# Which of the crystals of space group P3m1 meets a target elastic constant C12

Target: an elastic constant C12 of 80.4 GPa, within 5.0 GPa. Candidates: 13 crystals of space group P3m1. Method: r2SCAN in the unnamed code, one candidate per run. The volume per atom of every candidate is known from earlier calculations:

| candidate | volume per atom (Å³) |
|---|---|
| TaWGe | 17.29 |
| ZrNbSi | 19.49 |
| NbMoSi | 16.59 |
| In3AsP2 | 26.64 |
| InAlN2 | 12.93 |
| AlB2Sb2As | 19.82 |
| MgZn2S3 | 20.57 |
| TiWN | 12.09 |
| Y3Sc2InP6 | 21.21 |
| TiWC | 12.49 |
| Cd4TeSe3 | 30.40 |
| Mg2Zn2SeS3 | 21.91 |
| Hf2WCN2 | 11.41 |

Among crystals of space group P3m1, earlier results link a larger volume per atom to a lower elastic constant C12 in most cases. The search uses this.

The search starts with In3AsP2, which gives 43.0 GPa. The value falls short of the target, which points to a smaller volume per atom. Y3Sc2InP6, with 21.21 Å³, gives 51.7 GPa. This is too low, so the next candidate has a smaller volume per atom: TaWGe, at 17.29 Å³. It gives 112.4 GPa. A straight line through the last two results puts the target at a volume per atom of about 19.36 Å³. Of the remaining candidates, ZrNbSi comes nearest, at 19.49 Å³, and gives 76.9 GPa. With this result, the crystal sought is found after four runs.